The aim is to find the biaxial strain in the (001) plane at which the mean nearest-neighbour distance of Ba2ZrSnO6 (P4/mmm) reaches 2.2298 Å, within 0.0020 Å. Calculations with rigid-ion Morse in LAMMPS 22 Jul 2025 are used. The available settings are limited to -2.4, -1.2, 0, +1.2 and +2.4 %.

At 0 %, the first run yields 2.2415 Å. The result so far is too high. The search continues on the side indicated by the fact that stretching a crystal usually moves its atoms apart, with -1.2 % giving 2.2306 Å. The result meets the target of 2.2298 Å within tolerance, so the search stops here, after two runs.